# Search among crystals of space group R3m for a crystal with the wanted band gap

Among 12 crystals of space group R3m, we look for one whose band gap equals 1.577 eV, within 0.060 eV, calculating one candidate after another with revTPSS in VASP.

The table below collects the formation energy of the candidates from earlier calculations.

| candidate | formation energy (eV/atom) |
|---|---|
| Al2AsP | −0.514 |
| In5Sb4P | −0.028 |
| Si11Ge3 | 0.015 |
| Al5As4P | −0.476 |
| BePbAs2 | 0.092 |
| CdPbTeSe | −0.416 |
| BeGeAs2 | −0.122 |
| SiC | −0.369 |
| BeSnAs2 | −0.120 |
| BaSrBrN | −1.328 |
| HfMoSiC | −0.484 |
| Sc3AlInN5 | −1.349 |

The search draws on earlier results for crystals of space group R3m, which show that a higher formation energy mostly comes with a smaller band gap.

The search begins with Al5As4P. Its band gap comes out at 1.400 eV. Too low, so we turn to Al2AsP, whose formation energy of −0.514 eV/atom is lower. It gives 1.381 eV. The result for Al2AsP increases the distance to the target, against expectation from its formation energy. The search proceeds with other candidates. Since the value is too low, the next choice is BaSrBrN, with a lower formation energy of −1.328 eV/atom. The calculation returns 1.564 eV. With this result, the crystal matches the target, and the search finishes.